### Tuning the density of NaH (rock salt) by pressure

Which pressure gives NaH (rock salt) a density of 1.459 g/cm³, within 0.020 g/cm³? Runs with PBEsol in GPAW 26.7.0 settle it. Calculations can be done at 0, 3, 6 and 12 GPa and at no other setting.

First run: 6 GPa, result 1.739 g/cm³.

The current value is too high. It is known that pressure raises the density. This points to 0 GPa, and the run there gives 1.461 g/cm³.

That result is close enough to 1.459 g/cm³. The search stops after two runs.